Using PBEsol in VASP 6.6.1, we vary the biaxial strain in the (001) plane for Sr2Sb2S3O2 (C2/m) until its strain normal to the plane comes to 0.76 %, within 0.10 %. Keep in mind that runs can be done only at -2.4, -1.2, +1.2 and +2.4 %.

Starting at -2.4 %, we get 1.47 %. Because a crystal that is stretched in a plane usually gets thinner across it, a value that is too high calls for -1.2 % next. This run gives 0.72 %.

That is close enough to the target of 0.76 %, and the search stops. By interpolation, the setting for exactly 0.76 % is about -1.26 %.